The aim is to find the strain along [11-20] under uniaxial stress that gives Sc4InN5 (R-3m) a transverse strain of -0.12 %, to within 0.02 %. We run calculations with PET-OMAD-S in UPET to find it. Only the following settings are possible for the runs: -1, -0.5, +0.5 and +1 %.

The first result, at -0.5 %, is 0.10 %. The value so far is too high. We know that a crystal that is stretched in one direction usually shrinks across it. So the next run used +1 %. It gave -0.21 %. From the last two runs, a straight line puts the target near +0.56 %. We use +0.5 %, which is nearest. This gives -0.11 %. This result is within the tolerance. The search took three runs in total.